At which biaxial strain in the (110) plane does the volume per atom of B2AsN (P-4m2) come to 9.566 Å³, within 0.010 Å³? I settle this with r2SCAN calculations in VASP. I can run the calculations only at the following settings: -1, -0.5, 0, +0.5 and +1 %.

I begin with a run at −1 % and obtain 9.428 Å³. So far the value is too low. It is known that stretching a crystal usually gives it more volume. I therefore choose 0 % as the next setting and obtain 9.571 Å³.

That meets the target of 9.566 Å³ within the tolerance, and the search ends after two runs. Interpolating between the runs, I would expect exactly 9.566 Å³ at about −0.035 %.